**Density of states near the Fermi level among crystals that contain hafnium**

Calculations with PBE in PySCF, done one candidate at a time, are used to find which of 8 crystals that contain hafnium has a density of states near the Fermi level of 0.12 states/eV per atom within 0.03 states/eV per atom. Relaxed structures served as input, obtained beforehand with PBEsol. Known values of mean atomic mass for all candidates are listed below.

| candidate | structure | mean atomic mass (u) |
|---|---|---|
| HfTaSi | Ima2 | 129.2 |
| HfN | NiAs type | 96.2 |
| HfC | rock salt | 95.3 |
| HfSi2 | Cmcm | 78.2 |
| HfNb | R-3m | 135.7 |
| Hf3Zn2Au | P-3m1 | 143.9 |
| HfTiN2 | P-6m2 | 63.6 |
| HfB2 | P6/mmm | 66.7 |

For crystals that contain hafnium, earlier results show that the density of states near the Fermi level is mostly higher where the mean atomic mass is higher. This rule guides which candidate comes next. The first candidate is Hf3Zn2Au, with a density of states near the Fermi level of 0.95 states/eV per atom. Since the result exceeds the target, HfSi2 follows, its mean atomic mass being lower at 78.2 u. The result is 0.22 states/eV per atom. A straight line through the last two results puts the target at a mean atomic mass of about 69.2 u. Of the remaining candidates, HfB2 comes nearest (66.7 u) and gives 0.10 states/eV per atom. This is the crystal the search was looking for, found after three runs.